The question is which strain along [100] under uniaxial stress brings the uniaxial stress of Ta3VO10 (Pm) to -3.587 GPa, within 0.600 GPa. Calculations with PET-OMat-S in UPET 0.3.1 answer it. Runs are possible only at -2, -1, +1 and +2 %.

The first run, at -2 %, gives -8.694 GPa. So far the result is too low. Since more stretching needs more tensile stress, the next setting is -1 %. It gave -3.585 GPa. The result lies within the tolerance. No further runs are needed.